The task is to find, among 11 crystals of the NiAs type that contain tin, a crystal whose formation energy lies within 0.0300 eV/atom of -0.4420 eV/atom. Candidates are calculated one after the other with PET-OMat-S in UPET. For each candidate, the mean nearest-neighbour distance is already known from earlier calculations and is given below.

| candidate | mean nearest-neighbour distance (Å) |
|---|---|
| PdSn | 2.7673 |
| IrSn | 2.7224 |
| PtSn | 2.7627 |
| SnBi | 3.2282 |
| SiSn | 2.8595 |
| TiSn | 2.8173 |
| SnP | 2.8185 |
| GaSn | 2.9373 |
| AuSn | 2.8577 |
| CuSn | 2.6460 |
| GeSn | 2.9400 |

For crystals of the NiAs type that contain tin, earlier results indicate that the mean nearest-neighbour distance and the formation energy tend to rise together: a larger mean nearest-neighbour distance mostly means a higher formation energy. The choice of candidates follows this.

The first result is that of PtSn: -0.5813 eV/atom.

The result is too low. Turning to a larger mean nearest-neighbour distance, the next candidate is SnP (2.8185 Å), which gives 0.0764 eV/atom.

A straight line through the last two results puts the target at a mean nearest-neighbour distance of about 2.7745 Å. Of the candidates left, PdSn comes nearest (2.7673 Å), and it gives -0.5065 eV/atom.

The last two results, joined by a straight line, point to a mean nearest-neighbour distance of about 2.7730 Å. Running TiSn (2.8173 Å), the nearest remaining, gives -0.1317 eV/atom.

The search stops without a match. Based on the values obtained so far, a suitable crystal would need a mean nearest-neighbour distance from 2.7673 Å to 2.8173 Å, and no remaining candidate has one in that range. Of the crystals computed, PdSn came nearest, with -0.5065 eV/atom.